### Searching crystals that contain rhenium for a given elastic constant C13

The task is to find a crystal with an elastic constant C13 of 186.11 GPa, within 8.00 GPa, among 13 crystals that contain rhenium. Each candidate is calculated separately with PBEsol in the unnamed plane-wave code.

Previous calculations supply the mean nearest-neighbour distance for all candidates. They are listed below.

\begin{tabular}{lr}
\hline
candidate & mean nearest-neighbour distance (Å) \\
\hline
TaRe2 (CdI2 type) & 2.702 \\
Ta2Re3 (R-3m) & 2.717 \\
NbRe2 (CdI2 type) & 2.709 \\
Re3W (P4/mmm) & 2.686 \\
Al2Re (P6\_3/mmc) & 2.525 \\
La2ReO5 (P4/n) & 2.085 \\
ReMoS6 (P4/m) & 2.199 \\
TiTaRe2 (P4mm) & 2.699 \\
NaInRe2O8 (I-4) & 1.891 \\
SrReF6 (R-3m) & 2.042 \\
Re2W3 (R-3m) & 2.679 \\
ReW3 (P4\_2/mmc) & 2.571 \\
CdRe3Ge2 (P6/mmm) & 2.618 \\
\hline
\end{tabular}

The choice is guided by a trend seen in earlier results for crystals that contain rhenium. In these, the elastic constant C13 is mostly higher where the mean nearest-neighbour distance is larger. We begin with NbRe2, which gives 231.75 GPa. This is too high, so a crystal with a smaller mean nearest-neighbour distance comes next. It is ReW3, with a mean nearest-neighbour distance of 2.571 Å, and it gives 193.36 GPa. The result falls within the tolerance around the target. This crystal is therefore the one looked for, found after two runs.